We vary the strain along [001] under uniaxial stress for NbPb2BiO6 (Amm2). The goal is a volume per atom of 18.23 Å³, within 0.02 Å³. The calculations use PBE in VASP. The calculations can be done only at -2, -1, 0, +1 and +2 %.

At 0 %, the first run gives 18.11 Å³. So far the result is too low. Since stretching a crystal usually gives it more volume, we move to +1 %. The result is 18.24 Å³. The result agrees with 18.23 Å³ within the tolerance. The search ends after two runs.